**A hunt through crystals that contain tin for a target band gap**

The search is for one of 14 crystals that contain tin with a band gap of 3.41 eV, give or take 0.20 eV. Each candidate is calculated in turn with PBEsol0 in VASP 6.6.1. For the geometry, an earlier relaxation with PBEsol was used. To guide the search, the mean atomic mass of each candidate is listed below:

```
candidate         structure  mean atomic mass (u)
GeSnO4                 Cmmm                 42.56
SiGeSn2                 R3m                 84.53
Cs2SnI6               Fm-3m                127.33
Si2GeSnO8                P1                 31.29
Sc2ZnSnO6             P-6m2                 37.00
SnSiO4                 P2_1                 35.13
Si10GeSn                 Pm                 39.35
TiNiSn         half-Heusler                 75.09
SnPbO3                 P4mm                 74.78
Rb2SnI6               Fm-3m                116.78
MgSc2SnO6             P-6m2                 32.89
SnSiO4                 Cmmm                 35.13
HfSnPb4Sb2O13            Cm                 75.12
Cs2GeSnI6            P4/mmm                121.86
```

Earlier results for crystals that contain tin offer a useful guide: those with a higher mean atomic mass mostly have a smaller band gap.

Our first calculation, for TiNiSn, gives 1.31 eV.

Since the value falls short, we look for a lower mean atomic mass and choose Si2GeSnO8, with 31.29 u. Its result is 5.68 eV.

The last two results, joined by a straight line, reach the target at a mean atomic mass of about 54.04 u. Among the remaining crystals, GeSnO4 is nearest with 42.56 u, giving 3.44 eV.

That settles it: this crystal is the one we were after.